**Finding the pressure that gives KLiSn4Cl10 (I422) a target volume per atom**

We search for the pressure at which the volume per atom of KLiSn4Cl10 (I422) reaches 24.4 Å³ within 0.2 Å³, computing each run with SevenNet-l3i5 in SevenNet 0.13.0. We restrict the calculations to the settings 0, 1.5, 3 and 4.5 GPa, since the setup admits no others.

The first run, at 0 GPa, gives 28.2 Å³. So far the value is too high. We know that pressure lowers the volume per atom. The next run therefore uses 1.5 GPa and returns 25.7 Å³. The last step goes the right way but not far enough, so we continue to 3 GPa. It gives 24.3 Å³. The value falls within the tolerance. We stop the search.